## Setting the mean nearest-neighbour distance of Si2GeSnO8 (P2/m) through the biaxial strain in the (001) plane

We search for the biaxial strain in the (001) plane that brings the mean nearest-neighbour distance of Si2GeSnO8 (P2/m) to 1.823 Å ± 0.001 Å. All runs use MACE-MPA-0+D3(BJ) in MACE. Calculations can be done at -2.4, -1.2, 0, +1.2 and +2.4 % only.

We start at 0 %. The result is 1.828 Å.

The last result is too high, and stretching a crystal usually moves its atoms apart. The next setting is −2.4 %. It yields 1.819 Å.

A linear estimate from the last two runs puts the target near −1.3 %. We run at −1.2 %, the closest setting, and get 1.823 Å.

The target is met within the tolerance, and the search is complete.